The goal is a density of 6.61 g/cm³ for FeSiGe (Cmmm), within 0.01 g/cm³. We look for the biaxial strain in the (001) plane that gives it. The runs use PET-OMat-S in UPET 0.3.1. There are runs at -3, -2, -1 and 0 %. Those are the only settings we can use.

First try: -1 %. That gives 6.52 g/cm³. The value came out too low. What we know is that stretching a crystal usually lowers its density. So -2 % is the sensible next step. It gives 6.61 g/cm³. This is close enough to 6.61 g/cm³. We are done, after two runs.